**Screening crystals of four elements for a target Young's modulus**

The question is which of 11 crystals of four elements has a Young's modulus of 55.3 GPa, to within 5.0 GPa. Candidates are calculated one after the other with MACE-MPA-0+D3(BJ) in MACE 0.3.16. The starting point is the formation energy of each candidate, taken from earlier calculations. The table lists them.

```
candidate   structure  formation energy (eV/atom)
LaY3I4O4         I4mm                     -3.0424
MgZn2CdO4        Amm2                     -1.7300
In3Sb3SeS8         Cm                     -0.5109
AlGaCu2O4        R-3m                     -1.8490
GaIn3Cd2O8       R-3m                     -1.7002
ScInCu2O4        P312                     -1.8670
ZnCdGeO4         Pmma                     -1.5548
LaLuAl2O6       P-3m1                     -3.4059
SiGe3C2O4          C2                     -1.0085
AlGa2InS6          Cm                     -0.8310
GeSnSb4Te8         Cm                     -0.1553
```

Among crystals of four elements, a higher formation energy mostly goes with a smaller value of the Young's modulus, according to earlier results. The search uses this relation. The calculation begins with AlGaCu2O4 and yields 173.0 GPa. Since the result is too high, a candidate with a higher formation energy is chosen. In3Sb3SeS8 has a formation energy of -0.5109 eV/atom and gives 51.7 GPa. This crystal is therefore the one sought, and the search ends.